Among 14 crystals of space group Pm, which one has a mean nearest-neighbour distance of 2.39 Å to within 0.03 Å? We calculate the mean nearest-neighbour distance with SevenNet-0 in SevenNet, taking one candidate at a time.

Before the search begins, the mean atomic mass is known for all candidates. The values are listed below.

```
candidate,mean atomic mass (u)
Pt4Si3Ge,117.2
HfTi2GeO8,39.6
Zn2CdCuO4,46.3
Zn7HgTe8,104.9
Al3GaSb2As2,68.0
Si5GeN8,23.2
Ga3In3Sb3AsP2,88.0
Ni2AuPtSi4,77.7
CrW2Mo5N8,63.2
Zr3TiSi4,54.2
In6Sb2AsP3,91.7
ZrTiNb2Si4,54.7
La3Y3Ta2O14,57.7
Ni3Pd2Pt2IrSi4,90.3
```

To guide the choice, we rely on earlier results for crystals of space group Pm: in these, a higher mean atomic mass is mostly found together with a larger mean nearest-neighbour distance.

Our first calculation is for Zn2CdCuO4, and the result is 2.01 Å.

To raise the value, the next candidate is Ni2AuPtSi4, with a higher mean atomic mass, namely 77.7 u. Its result is 2.39 Å.

The result agrees with the target within the tolerance, so the search ends with this crystal.